### Tuning the minimum direct gap of BaSnO3 (cubic perovskite) by strain along [001] under uniaxial stress

BaSnO3 (cubic perovskite): vary strain along [001] under uniaxial stress until the minimum direct gap is 3.174 eV (tolerance 0.007 eV). Calculated with PBE0@PBE using GPAW 26.7.0. Relaxation was done separately, with PBE. Runs are available only at -1.5, -1, -0.5 and 0 %.

The first calculation, at 0 %, gives 3.152 eV.

Result of the first run is below the target. That run already sat at the limit of the range, so the search can only move one way. -1 % gives 3.224 eV.

Estimate by straight line: -0.31 %. Next run at -0.5 %: 3.188 eV.

Neither -0.5 % nor 0 % gives a value within tolerance, although the target of 3.174 eV lies between the two results and no setting exists between them. -0.5 % is nearer, at 3.188 eV. Interpolated setting for the target: about -0.31 %.